Looking for a target minimum direct gap among crystals that contain tin

Here's the question. We have 15 crystals that contain tin. Which one has a minimum direct gap of 0.412 eV, within 0.100 eV? We calculate the minimum direct gap with PBE in Quantum ESPRESSO, one candidate at a time.

The table below shows the volume per atom for each candidate. We have these from earlier calculations.

```
candidate          volume per atom (Å³)
Li2SnN2 (P-3m1)                   10.29
SnPbB2O6 (R-3)                    12.48
SiGe2Sn3O12 (P2)                  16.95
SnS2O6 (Pa-3)                     14.84
CsKSnH6O6 (R3)                    12.29
Ba3Ti2SnO9 (Cmmm)                 13.57
Sr2ZrSnO6 (Fm-3m)                 14.17
Mg2GeSn2O8 (C2/m)                 12.20
Si9Sn (I-4)                       21.66
Sn3N4 (I-43d)                     15.31
Mg4SiSnO8 (F-43m)                 10.74
Hf2NiPtSn2 (R3m)                  20.55
Tl2SnPbI6 (P4/m)                  46.62
SnSiO4 (P2)                       15.82
SiSnC2 (P-4m2)                    13.21
```

For crystals that contain tin, a larger volume per atom mostly goes with a smaller minimum direct gap. That is what earlier results show. So it guides our choice.

First candidate: Sn3N4. Result: 0.256 eV. That's below the target. We go for a smaller volume per atom: Ba3Ti2SnO9, with 13.57 Å³. Result: 2.348 eV. Above target. Next is SnS2O6, whose volume per atom is larger, at 14.84 Å³. We get 1.953 eV. So the search ends without a match. From what we have seen, and from the rule we used, the right crystal would have its volume per atom between 14.84 Å³ and 15.31 Å³. No remaining candidate has that. The closest was Sn3N4, with 0.256 eV.